The question here is at which pressure the mean nearest-neighbour distance of Li2WSnO6 (P4/m) reaches 1.9943 Å, within 0.0020 Å. We answer it with calculations using PBEsol in the unnamed code. Keep in mind that runs exist for 0, 2.5, 5 and 10 GPa only.

The search begins with a run at 0 GPa. The result is 2.0016 Å. The value so far is too high. Since pressure usually brings the atoms closer together, the next run moves to 5 GPa, which gives 1.9854 Å. A straight line through the last two runs reaches the target at about 2.3 GPa. The nearest setting available is 2.5 GPa, which gives 1.9932 Å. This meets the target within the tolerance. In total the search took three runs.

For reference, all of these runs are collected in the following table, in the order they were carried out.

```
pressure (GPa),mean nearest-neighbour distance (Å)
0,2.0016
5,1.9854
2.5,1.9932
```